The question here is the strain along [010] under uniaxial stress at which the band gap of Al8SbAs7 (Pm) comes to 1.122 eV, within 0.009 eV. It is answered by calculations with LDA in CP2K. Before these calculations, the structures were relaxed with r2SCAN. Calculations can be done at -2.4, -1.2, 0, +1.2 and +2.4 % and at no other setting.

The first value, obtained at 0 %, is 1.163 eV. This is too high, and one run does not show which way to go, so a second run is made at +1.2 %. It gives 1.183 eV.

By a linear estimate from the last two runs, the target lies at about -2.5 %. The next run is at -2.4 %, the nearest available setting, and gives 0.999 eV. The results at -2.4 % and 0 % enclose the target. The next run is therefore at -1.2 %, between them, and yields 1.122 eV. With this value the target of 1.122 eV is met, and no further run is needed.